## Searching over the pressure for a chosen density of Ca2CdSnCl8 (P4mm)

The question is at which pressure the density of Ca2CdSnCl8 (P4mm) reaches 3.348 g/cm³, within 0.020 g/cm³. I answered it with calculations using SevenNet-0+D3(BJ) in SevenNet 0.13.0. The available runs are at 0, 1.5, 3 and 4.5 GPa, and computing at any other setting was not possible.

A first run at 0 GPa yields 3.070 g/cm³. Given that pressure raises the density and that the result is too low, 1.5 GPa is next. That run returned 3.233 g/cm³.

The last two results, joined by a straight line, hit the target at roughly 2.6 GPa. So next is 3 GPa, giving 3.360 g/cm³. Close enough: the result is within tolerance, and three runs were needed in total.

For reference, this table lists every run from the steps above, in order.

```
pressure (GPa),density (g/cm³)
0,3.070
1.5,3.233
3,3.360
```